This section describes how I searched for the biaxial strain in the (010) plane at which the band gap of Si3GeO8 (Cmmm) equals 3.55 eV within 0.06 eV, with calculations at the PBE level in CP2K. Only -3, -1.5, 0, +1.5 and +3 % can be used as settings.

Starting at 0 %, I obtain 3.41 eV. Because the result is too low and a single point gives no direction, the next run was at +3 %. It yields 2.73 eV. The change went the wrong way. Turning to the other side, at -1.5 %, gives 3.73 eV. I could not find a setting within the tolerance. The target of 3.55 eV falls between the results for the adjacent settings -1.5 % and 0 %. The nearest result is that of 0 %, 3.41 eV. Linear interpolation between the two gives an estimate of about -0.7 % for the target.